The task is to find, among 11 crystals that contain sulfur, a crystal with a median optical transition energy of 5.421 eV, to within 0.100 eV, calculating one candidate at a time with PBEsol in GPAW.

The earlier calculations give us the minimum direct gap of every candidate, as the table shows:

| candidate | minimum direct gap (eV) |
|---|---|
| ScCuS2 (I-42d) | 1.335 |
| GaInS3 (Cc) | 1.223 |
| CaAg2S2 (P-3m1) | 0.753 |
| ScAg2BiS4 (P2/m) | 1.163 |
| ZnS (P6_3mc) | 2.122 |
| ZnCu2GeS4 (I-4) | 0.596 |
| MgPb2SeS2 (I4/mmm) | 1.006 |
| Al2TeS2 (I4_1md) | 2.621 |
| Mg5HgSe2S4 (P3m1) | 1.265 |
| AlCuS2 (Pmn2_1) | 0.433 |
| KHS (Pmc2_1) | 3.002 |

What guides the choice is a trend in earlier results for crystals that contain sulfur: where the minimum direct gap is larger, the median optical transition energy is mostly higher too.

We start with ScAg2BiS4, and its median optical transition energy comes out as 2.993 eV. Since that is too low, Al2TeS2, with a larger minimum direct gap of 2.621 eV, is next. Result: 5.415 eV. This is the one we wanted, and the search ends after two runs.